## Which pressure brings the lattice parameter c of Ba3Ti2SnO9 (P4/mmm) to a set value

We look for the pressure that brings the lattice parameter c of Ba3Ti2SnO9 (P4/mmm) to 11.91 Å, allowing a deviation of 0.02 Å. The runs are WC calculations carried out in SIESTA 5.4.2. Here the available settings are 0, 4, 8 and 16 GPa, and results exist for no others.

Starting at 0 GPa, the result is 12.08 Å.

We know that pressure usually shortens the lattice parameters. With the value so far too high, this tells us to continue with 4 GPa, and that run yields 11.99 Å.

Taking the last two runs as points on a straight line puts the target at roughly 7.6 GPa. Running at 8 GPa, as near to that as the settings allow, gives 11.92 Å.

The search is finished after three runs, since 11.92 Å at 8 GPa meets the target of 11.91 Å.